Which of 12 crystals of space group Fm-3m has a maximum zone-centre phonon frequency without LO shift of 418 cm⁻¹, within 30 cm⁻¹? The maximum zone-centre phonon frequency without LO shift is calculated with PBEsol in the unnamed plane-wave code, one candidate at a time. Previous calculations provide the volume per atom of each candidate. They are listed in the table below.

| candidate | volume per atom (Å³) |
|---|---|
| InPd7 | 15.05 |
| SrCaZr2O6 | 13.93 |
| Ba2TaAlO6 | 12.51 |
| Y6Al2O | 23.47 |
| Sr2TaAlO6 | 11.72 |
| YNbCd2O6 | 13.93 |
| YNbPb2O6 | 14.45 |
| Ca2TaAlO6 | 11.24 |
| LuNbPb2O6 | 14.08 |
| Ca6AuSiN2 | 21.55 |
| BaMnF6 | 20.72 |
| GaCu7 | 11.67 |

To choose among the candidates, we use what earlier results for crystals of space group Fm-3m show: a larger volume per atom mostly comes with a lower maximum zone-centre phonon frequency without LO shift. First calculated is Ba2TaAlO6, and the result is 780 cm⁻¹. Since the result lies above the target, we turn to a crystal with a larger volume per atom. This is BaMnF6, at 20.72 Å³, and it gives 622 cm⁻¹. That is too high, so the next candidate has a larger volume per atom: Y6Al2O, with 23.47 Å³. It gives 385 cm⁻¹. Because this is too low, we try Ca6AuSiN2, which has a smaller volume per atom (21.55 Å³), and obtain 412 cm⁻¹. The search ends with this crystal, after four runs.